## Finding the pressure at which Al2PN (P3m1) reaches a target lattice parameter a

Target: a lattice parameter a of 3.45 Å for Al2PN (P3m1), within 0.01 Å. Setting to vary: pressure. Each value is calculated with vdW-DF3-opt1 in Quantum ESPRESSO 7.5. Runs are possible only at 0, 2.5, 5 and 7.5 GPa.

We start at 0 GPa. The result is 3.48 Å.

We try 2.5 GPa next, because the value is too high and pressure usually shortens the lattice parameters. The run gives 3.45 Å.

This meets the target of 3.45 Å. The search took two runs.